## Data for Si11Ge5 (Pm): in-plane stress against biaxial strain in the (001) plane

For Si11Ge5 (Pm), the biaxial strain in the (001) plane is to be found at which the in-plane stress equals 1.99 GPa to within 0.20 GPa. The question is answered by calculations with PBEsol, using GPAW 26.7.0. No settings other than -1, -0.5, +0.5 and +1 % were considered in the calculations.

A first run is made at -1 %. It gives -2.08 GPa. The next run used +0.5 %, which gave 1.02 GPa. This setting was chosen on the side indicated by physics, since more stretching needs more tensile stress and the preceding value was too low.

A straight line through the last two runs reaches the target at about +0.97 %. The nearest available setting is +1 %, which gives 1.98 GPa. This value lies within the tolerance, so the search was concluded after three runs.